Which strain along [1-100] under uniaxial stress gives ZnS (R3m) a mean nearest-neighbour distance of 2.324 Å, within 0.001 Å? Runs with Stillinger-Weber in LAMMPS settle it. Calculations can be done at -4.5, -3, -1.5 and 0 % and at no other setting.

The first run, at 0 %, gives 2.341 Å. −1.5 % comes next, because stretching a crystal usually moves its atoms apart and the value so far is too high. It gives 2.331 Å. By a straight line through the last two points, the target lies at about −2.5 %. −3 % is the nearest setting and gives 2.324 Å. This is within the tolerance of the target, so the search ends.